Target: minimum direct gap of 2.617 eV, tolerance 0.100 eV, among 12 crystals of space group Pm. Minimum direct gap is computed per candidate, using HSE06@PBE in GPAW. These calculations start from structures relaxed with PBE. Mean atomic mass, already available, per candidate:

| candidate | mean atomic mass (u) |
|---|---|
| MgHg3SeS3 | 100 |
| Mg2ZnCdO4 | 36 |
| AlGa3In4As2P6 | 64 |
| GaAl3As4 | 56 |
| Al4Sb2AsP | 57 |
| Ge3PbTe2SeS | 99 |
| TaNbO5 | 51 |
| Bi2Sb2Te5Se | 138 |
| HfSi4GeN8 | 34 |
| MgCd3SeS3 | 67 |
| Si5PbN8 | 33 |
| MgZn3SeS3 | 49 |

The choice follows a trend seen before in crystals of space group Pm. A higher mean atomic mass there mostly means a smaller minimum direct gap.

Starting with Si5PbN8, the minimum direct gap comes out as 2.922 eV. Result too high. Next candidate Mg2ZnCdO4, mean atomic mass 36 u, higher than before. Result 2.674 eV. Match found after two runs: this is the crystal that was sought.